The question addressed here is which of 11 films with (110) faces that contain tellurium reaches an ionisation energy of 3.975 eV, with a tolerance of 0.060 eV. It is answered by calculating the ionisation energy with PBE in VASP 6.6.1, candidate by candidate.

The table below shows the mean nearest-neighbour distance of each candidate, as obtained in earlier calculations.

```
candidate       crystal structure                    film  mean nearest-neighbour distance (Å)
AlCuTe2(110)                I-42d                   4.3 Å                               2.5593
PbTe(110)               rock salt                  11.6 Å                               3.1700
CsKTe3(110)                Cmc2_1                  20.8 Å                               3.1831
Hg3TeSe2(110)                   –  7 Å, Se at the surface                               2.7265
ReMoTe2S2(110)               Imm2                  10.2 Å                               2.4752
K4Na2Te3(110)                   –   8 Å, K at the surface                               3.2229
MgZnTe2(110)               Pmc2_1                   7.8 Å                               2.6502
ZnTe(110)             zinc blende                  10.9 Å                               2.6367
InCuTe2(110)                I-42d                   4.5 Å                               2.6081
Na2Ag4Te3(110)                  –  8 Å, Ag at the surface                               2.9064
Hg3TeS2(110)                    –   7 Å, S at the surface                               2.6559
```

Earlier results for films with (110) faces that contain tellurium show that those with a larger mean nearest-neighbour distance mostly have a lower ionisation energy. This trend guides the choice of the next candidate.

1. The search begins with K4Na2Te3(110), for which the calculated ionisation energy is 3.538 eV.
2. Too low. The search turns to Na2Ag4Te3(110), whose mean nearest-neighbour distance of 2.9064 Å is smaller, and finds 5.253 eV.
3. A linear estimate from the two most recent results places the target near a mean nearest-neighbour distance of 3.1423 Å. The closest remaining candidate is PbTe(110) (3.1700 Å), which yields 4.603 eV.
4. That is too high, so the next candidate has a larger mean nearest-neighbour distance: CsKTe3(110), at 3.1831 Å. It gives 4.285 eV.

The search ends here without a match. Judging by the results obtained so far and by the rule that guided the search, the crystal sought should have a mean nearest-neighbour distance between 3.1831 Å and 3.2229 Å, yet none of the candidates not yet computed falls within that interval. The closest value found was that of CsKTe3(110), at 4.285 eV.